### Finding a crystal with a given Young's modulus among crystals of space group Cmm2

There are 10 crystals of space group Cmm2 to choose from. We want a Young's modulus of 166 GPa, with a tolerance of 10 GPa. The unnamed code computes one candidate at a time with r2SCAN.

Earlier calculations give the formation energy of each candidate. The table lists these values.

| candidate | formation energy (eV/atom) |
|---|---|
| TiTaW2 | 0.0127 |
| Mg2Sb3AsO12 | −1.8730 |
| BaZrAg2Te4 | −0.8820 |
| GaIn3Sb2P2 | −0.2552 |
| MgCd3Se2S2 | −0.9795 |
| SiGePb2O8 | −1.5287 |
| Mg2TaSb3O12 | −2.2418 |
| HfSiGeSnO8 | −2.4566 |
| TaWMo2 | −0.0680 |
| Mg2Bi3SbO12 | −1.5242 |

Among crystals of space group Cmm2, a higher formation energy mostly goes with a lower Young's modulus. Earlier results show this. We use it to pick the next candidate.

First candidate: TaWMo2, with a Young's modulus of 307 GPa. Too high. The next candidate needs a higher formation energy. We take TiTaW2, at 0.0127 eV/atom. The result is 173 GPa. That is the crystal we wanted. The search took two runs.